The question is at which strain along [0001] under uniaxial stress the volume per atom of Al3Pt2 (P-3m1) reaches 16.01 Å³, within 0.01 Å³. Calculations with PBEsol in GPAW answer it. The only settings that can be computed are -0.5, 0, +0.5 and +1 %.

The first setting tried is 0 %. The calculation gives 15.94 Å³. The last value was too low. It is known that stretching a crystal usually gives it more volume. We therefore try +0.5 %. With this setting the result is 15.98 Å³. A straight line through the two latest runs suggests about +0.88 %. The run is made at +1 %, the closest available setting. It gives 16.01 Å³. That meets the target of 16.01 Å³. No further runs are needed.